**Setting the change in volume per atom of Ni3AgSn2Sb (Cm) by adjusting the pressure**

The aim is to find the pressure giving Ni3AgSn2Sb (Cm) a change in volume per atom of −3.92 %, accurate to 0.40 %. Each run is a SevenNet-l3i5 calculation in SevenNet 0.13.0. The runs are restricted to 4, 8, 12 and 16 GPa. No other settings can be used.

At 12 GPa, the first value obtained is −9.30 %. That falls short of the target. To find out which way to go, we add a run at 4 GPa, and it gives −3.86 %. That meets the target: at 4 GPa, the value is −3.86 %, close enough to −3.92 %, after two runs in all. Interpolated between the runs, the setting for exactly −3.92 % is about 4.09 GPa.